We seek the biaxial strain in the (001) plane at which MgAg (CsCl type) has a density of 6.003 g/cm³, within 0.010 g/cm³. The calculations use PBE in Quantum ESPRESSO. We can run the calculation at -1.5, 0, +1.5 and +3 %, and at no other setting.

A run at 0 % comes first. It returns 5.925 g/cm³.
The value so far is too low. We know that stretching a crystal usually lowers its density. The next setting is therefore −1.5 %. It gives 5.999 g/cm³.
This matches the target of 6.003 g/cm³ within the tolerance. The search ends after two runs.